To find the strain along [1-100] under uniaxial stress that brings the mean nearest-neighbour distance of InP (wurtzite) to 2.5353 Å (within 0.0010 Å), a series of PBEsol calculations was run in GPAW 26.7.0. Runs are available only at -1.6, -0.8, 0, +0.8 and +1.6 %.

The first run, at 0 %, gives 2.5393 Å. So far the value is too high, and stretching a crystal usually moves its atoms apart. On that basis -0.8 % is next. Outcome: 2.5328 Å. The search ends without a match. The target of 2.5353 Å lies between the results for -0.8 % and 0 %, two neighbouring settings, but neither is within tolerance. The closest is -0.8 %, with 2.5328 Å. A straight line between the two results reaches the target at about -0.49 %.